Among 10 crystals of three elements, the task is to find one with a minimum optical phonon frequency of 103 cm⁻¹, within 2 cm⁻¹. The minimum optical phonon frequency is calculated with MACE-MPA-0 in MACE, one candidate at a time.

Previous calculations provide the bulk modulus for all candidates, summarised here.

```
candidate	structure	bulk modulus (GPa)
ZnAg2O2	P2_1/c	74
Mg4ZnSe5	C2/m	63
CsTi2P2	I4/mmm	32
Li2SeO4	Cmcm	54
Co3Ru2Mo	P3m1	235
Si5Ge5Sn2	Pm	72
Sr4Bi2O	I4/mmm	40
YGaO3	Pnma	178
ZrCdO3	R-3	133
Co2Ni5Pt	Cmmm	220
```

In earlier results for crystals of three elements, the bulk modulus and the minimum optical phonon frequency mostly rise together, so that a higher bulk modulus tends to mean a higher minimum optical phonon frequency. The candidates are picked with this in mind. We start with Sr4Bi2O, which gives 53 cm⁻¹. Since the value is too low, the next choice is Co2Ni5Pt, with a higher bulk modulus of 220 GPa. The result is 115 cm⁻¹. A linear estimate from the last two results places the target near a bulk modulus of 185 GPa. The closest remaining candidate is YGaO3 (178 GPa), which gives 103 cm⁻¹. This crystal meets the requirement, and the search ends here.